Which of 8 crystals that contain selenium has a volume per atom of 32.4 Å³, within 0.2 Å³? To find out, the volume per atom is calculated with PBE+D3(BJ) in SIESTA, one candidate at a time. We already have the mean atomic mass of each crystal, as listed here.

```
candidate         mean atomic mass (u)
MgZnCd2Se4 (Pm)                   78.8
CdHgTeSe (Pmm2)                  129.9
Cd6Te3Se2S (Cm)                  103.9
Mg4CdSe5 (R3m)                    60.4
CdHgTeSe (R3m)                   129.9
Mg2Zn2Te3Se (Pm)                  80.1
BiSbTeSe2 (R3m)                  123.3
Hg2TeSe (P-4m2)                  151.9
```

Earlier results for crystals that contain selenium show that those with a higher mean atomic mass mostly have a larger volume per atom. This guides the choice of the next candidate. For CdHgTeSe (Pmm2), the first candidate, the result is 32.1 Å³. Since the result is too low, the search turns to Hg2TeSe, whose mean atomic mass is higher at 151.9 u. Its result is 32.3 Å³. The value lies within the tolerance, which makes this crystal the answer to the search.